**Target effective electron mass: candidates among crystals that contain aluminium**

Among 11 crystals that contain aluminium, we look for an effective electron mass of 0.32 mₑ within 0.03 mₑ, calculating one candidate after another with PBE in CP2K.

Known values of the minimum direct gap, from earlier calculations, are as follows:

| candidate | structure | minimum direct gap (eV) |
|---|---|---|
| YAlIn2N4 | Pm | 0.89 |
| ScAl2InN4 | P3m1 | 1.61 |
| Li3AlMo2As2O14 | P-1 | 2.72 |
| LuYAl2O6 | R32 | 5.29 |
| YAlO3 | R3m | 3.89 |
| ScTa2AlO8 | Imm2 | 2.69 |
| AlSb | wurtzite | 0.94 |
| AlIn2AsP2 | I-4m2 | 0.65 |
| TaAl2BiO8 | P2 | 0.97 |
| AlGaBN3 | C222_1 | 3.48 |
| Al2GaSb3 | I-4m2 | 0.59 |

For crystals that contain aluminium, earlier results link a larger minimum direct gap to a larger effective electron mass in most cases. Candidates are picked with this in mind.

1. The first result, for AlSb, is 0.15 mₑ.
2. To raise the value, the next candidate has a larger minimum direct gap. This is ScAl2InN4 at 1.61 eV, giving 0.27 mₑ.
3. The value is short of the target, so we pick ScTa2AlO8, whose minimum direct gap is larger at 2.69 eV. The calculation gives 0.91 mₑ.

The search ends without a match. From the results so far and the rule that guided the search, the wanted crystal should have a minimum direct gap between 1.61 eV and 2.69 eV, but none of the untried candidates lies in that range. The closest result was that of ScAl2InN4, at 0.27 mₑ.